Sought: the pressure at which the maximum zone-centre phonon frequency without LO shift of ZrC (rock salt) reaches 441 cm⁻¹, within 1 cm⁻¹. This is answered by calculations with PBE in VASP. Runs can be performed at the following settings only: 0, 2, 4 and 6 GPa.

The first run is made at 4 GPa. Result: 433 cm⁻¹. This lies below the target. For a second point, the run at 2 GPa gives 426 cm⁻¹.

A linear estimate from the last two runs puts the target near 6.3 GPa. The closest setting available is 6 GPa, which gives 441 cm⁻¹. This result lies within the tolerance, so no further runs are needed. Total: three runs.